### Worked solution: a target minimum direct gap among crystals that contain magnesium

The task is to pick from 11 crystals that contain magnesium one whose minimum direct gap is 0.487 eV, to within 0.070 eV. I run WC calculations in GPAW for one candidate after another. I did not relax the structures again, as this had been done beforehand with r2SCAN.

For every candidate the mean atomic mass is known beforehand:

| candidate | mean atomic mass (u) |
|---|---|
| SrMg2As2 (P-3m1) | 57.2 |
| BaMg2Sb2 (I4/mmm) | 85.9 |
| MgHfAl2O6 (P-3m1) | 35.3 |
| Mg4Si3GeN8 (P1) | 22.9 |
| Mg2FeH6 (Fm-3m) | 12.3 |
| MgCd6Te6Se (Cm) | 110.2 |
| BaMg2Bi2 (P-3m1) | 120.8 |
| MgCd2Te3 (P3m1) | 105.3 |
| SrMg2Bi2 (P-3m1) | 110.8 |
| CaMg2Bi2 (P-3m1) | 101.3 |
| MgBeHgS3 (P3m1) | 55.0 |

I choose using a trend from earlier results for crystals that contain magnesium: where the mean atomic mass is higher, the minimum direct gap is mostly smaller.

1. My first choice is BaMg2Sb2, which gives 0.701 eV.
2. The value is too high, so the next candidate is CaMg2Bi2, with a higher mean atomic mass of 101.3 u. It yields 0.567 eV.
3. Too high. I move to a higher mean atomic mass and choose MgCd6Te6Se (110.2 u), which gives 0.653 eV.
4. With MgCd6Te6Se I went further from the target, contrary to the rule of thumb. The mean atomic mass alone does not decide the matter, and I go on. To bring the value down I need a higher mean atomic mass, so I calculate BaMg2Bi2 (120.8 u) and find 0.512 eV.

That matches the target of 0.487 eV within the tolerance, so I stop here.